For SiPbO3 (cubic perovskite), the biaxial strain in the (001) plane is varied until the mean nearest-neighbour distance comes within 0.003 Å of 1.973 Å, with each setting calculated in VASP at the PBEsol level. Only the settings -4.5, -3, -1.5 and 0 % are available for runs.

Starting at 0 %, the first result is 2.007 Å.

The value obtained so far is too high. Since stretching a crystal usually moves its atoms apart, the next run is made with -3 %, which gives 1.972 Å.

This result is accepted as within the tolerance, and the search is concluded.